For PbTiO3 (cubic perovskite), runs with LDA+SOC in FLEUR MaX-R8.1 were used to locate the pressure that gives a minimum direct gap of 1.51 eV ± 0.01 eV. Structural relaxation was carried out separately, with PBE, before the properties were computed. The search is restricted to the computed settings, namely 0, 3, 6 and 12 GPa.

The search begins at 6 GPa, where the result is 1.56 eV. The value is higher than required. A second run, at 3 GPa, is needed to see which way it changes, and it gives 1.58 eV. On a straight line through the last two results, the target lies at approximately 13.5 GPa. At 12 GPa, the closest available setting, the value is 1.52 eV. The search therefore ends, having required three runs in total.